Choice of thickness of a film with (100) faces for a target electron affinity of SiO2 (rutile)

For SiO2 (rutile), the thickness of a film with (100) faces giving an electron affinity of 4.276 eV (within 0.008 eV) is determined by LDA calculations in GPAW 26.7.0. The crystal structures were relaxed beforehand with PBEsol. The available settings are limited to 6.3, 8.4, 10.5 and 12.6 Å.

The first run, at 10.5 Å, gives 4.144 eV.

This lies below the target. To find the direction, a second run is made at 6.3 Å, which gives 4.274 eV. This satisfies the target within tolerance, and the search ends.